This section asks one question. What strain along [1-100] under uniaxial stress gives Si (P6_3/mmc) a volume per atom of 20.231 Å³, within 0.020 Å³? Runs with SCC-DFTB in DFTB+ 25.1 settle it. The calculations can be done at -1.2, 0, +1.2 and +2.4 % only.

The first run, at 0 %, gives 20.368 Å³.

The current result is too high. Because stretching a crystal usually gives it more volume, the search turned to -1.2 %, which gave 20.231 Å³.

The target of 20.231 Å³ is reached at -1.2 %, with 20.231 Å³.